**What pressure gives Y2PTe2S (P-3m1) the volume per atom we are after**

The question was at which pressure the volume per atom of Y2PTe2S (P-3m1) reaches 23.510 Å³, to within 0.100 Å³. I've tried to answer it with PBE calculations in VASP 6.6.1. The set-up only allows runs at 0, 2, 4 and 8 GPa, so I can't check any intermediate values.

Starting at 2 GPa, I obtained 23.895 Å³. Because pressure lowers the volume per atom, a value that is too high tells you which side of the range to search. I therefore went to 8 GPa and got 22.217 Å³. A straight line through the last two runs reaches the target at about 3.4 GPa. The nearest available setting is 4 GPa, which gave 23.264 Å³. None of the available settings gets within the tolerance. The target of 23.510 Å³ sits between the results for 2 GPa and 4 GPa, adjacent settings, and the better of them is 4 GPa with 23.264 Å³. A linear interpolation suggests the target would be reached at about 3.2 GPa.